Among 12 crystals that contain oxygen, a crystal is sought whose minimum direct gap equals 4.44 eV to within 0.10 eV. Candidates are calculated one after the other with N12 in VASP. For all candidates, the mean atomic mass is available beforehand. The values are as follows.

```
candidate,structure,mean atomic mass (u)
MgHfO3,R3c,50.16
KTlO,C2/m,86.49
BaTiO3,cubic perovskite,46.64
Zr2SiGeO8,I-4,34.26
CaSiO3,cubic perovskite,23.23
ZrO2,Pbcn,41.07
AlGaAu2O4,R-3m,69.33
BaO,rock salt,76.66
ZrO2,fluorite,41.07
SrO,zinc blende,51.81
MgSiO3,R3c,20.08
SrSnO3,I4/mcm,50.87
```

For crystals that contain oxygen, earlier results indicate that the minimum direct gap is mostly smaller where the mean atomic mass is higher. The choice of the next candidate follows this.

Starting with AlGaAu2O4, the calculation gives a minimum direct gap of 2.14 eV. With the value too low, ZrO2 (Pbcn) is chosen next for its lower mean atomic mass of 41.07 u. Its result is 4.41 eV. This crystal is therefore the one sought, and the search ends.